Selection of a crystal by ionisation energy from films with (001) faces

The aim was to find which of 10 films with (001) faces had an ionisation energy of 5.1 eV, within 0.1 eV. The ionisation energy was calculated with PBEsol in VASP 6.6.1, one candidate at a time.

Before the search, the mean nearest-neighbour distance of each candidate was known from earlier calculations. The values were these.

\begin{tabular}{lrrr}
\hline
candidate & crystal structure & film & mean nearest-neighbour distance (Å) \\
\hline
AgReO4(001) & I4\_1/a & 11.3 Å & 1.87 \\
TiO2(001) & I4\_1/amd & 11.9 Å & 1.93 \\
SrS(001) & rock salt & 9.0 Å & 2.96 \\
Cd2P3I(001) & C2/c & 3.7 Å & 2.43 \\
AgP2(001) & P2\_1/c & 7.1 Å & 2.24 \\
Mg6SiSn2(001) & Immm & 14.0 Å & 2.78 \\
Al2Ga2SiO8(001) & C2/m & 22.3 Å & 1.80 \\
TiGeO4(001) & P-42\_1m & 11.8 Å & 1.85 \\
GeO2(001) & P4\_12\_12 & 10.8 Å & 1.73 \\
HfPbO3(001) & Pnma & 11.6 Å & 2.10 \\
\hline
\end{tabular}

In earlier results for films with (001) faces, those with a larger mean nearest-neighbour distance had mostly shown a lower ionisation energy. The candidates were selected on this basis. The search started with SrS(001), for which the result was 4.5 eV. The result fell short of the target, and Mg6SiSn2(001), whose mean nearest-neighbour distance was 2.78 Å, was chosen for its smaller mean nearest-neighbour distance. It gave 3.9 eV. With Mg6SiSn2(001), the result went the wrong way despite the rule of thumb, which showed that the mean nearest-neighbour distance alone did not settle the matter. The search was continued. Since the value was below the target, the search moved to a smaller mean nearest-neighbour distance with Cd2P3I(001), at 2.43 Å, which gave 4.9 eV. A linear estimate through the last two results suggested a mean nearest-neighbour distance near 2.36 Å. The nearest remaining candidate, AgP2(001) at 2.24 Å, yielded 5.1 eV. This was the crystal that had been looked for, and the search ended.